## Thickness of a hydrogen-capped film with (110) faces required for a target ionisation energy of SiGe (zinc blende)

The thickness of a hydrogen-capped film with (110) faces is sought at which SiGe (zinc blende) has an ionisation energy of 4.502 eV within 0.010 eV. Each run is a WC calculation in SIESTA 5.4.2. Calculations are available only at 6, 7.9, 9.9 and 11.9 Å.

The search begins at 7.9 Å, giving 4.567 eV. Too high, with no direction known from one run. A second run at 11.9 Å gives 4.457 eV.

The results at 7.9 Å and 11.9 Å bracket the target. A run at 9.9 Å, between them, gives 4.498 eV. The target 4.502 eV is met within the tolerance, which ends the search after three runs.